Among 10 films that contain silicon, the aim is a work function of 4.96 eV (tolerance 0.03 eV). Candidates are calculated one by one using PBEsol in VASP 6.6.1. The candidates and their mean nearest-neighbour distance, as obtained in earlier calculations, are:

| candidate | crystal structure | film | mean nearest-neighbour distance (Å) |
|---|---|---|---|
| Mg2PtSi(10-10) | P6_3/mmc | 11.1 Å | 2.559 |
| Ta2WMoSi8(010) | Cmm2 | 8.0 Å | 2.530 |
| W3Si5Ge(010) | Cm | 9.1 Å | 2.528 |
| CoSi2(111) | fluorite | 6.1 Å | 2.279 |
| ZrHf2TaSi4(100) | – | 11 Å, Ta at the surface | 2.612 |
| CoNiSi4(100) | Pmmn | 5.6 Å | 2.293 |
| SiGeSn2(010) | Fmm2 | 10.5 Å | 2.618 |
| NiRuSiGe(100) | P2_1 | 13.9 Å | 2.360 |
| Ni2SiGe(100) | P2_1 | 13.7 Å | 2.339 |
| Si3C(11-20) | P3m1 | 10.1 Å | 1.997 |

For films that contain silicon, a smaller work function has mostly been found together with a larger mean nearest-neighbour distance, and the selection relies on this.

For W3Si5Ge(010), the first candidate, the work function comes out as 4.46 eV.

To raise the result, the search moves to a smaller mean nearest-neighbour distance with CoNiSi4(100) (2.293 Å), which gives 4.97 eV.

With the target of 4.96 eV met, this crystal is the one sought, found after two runs.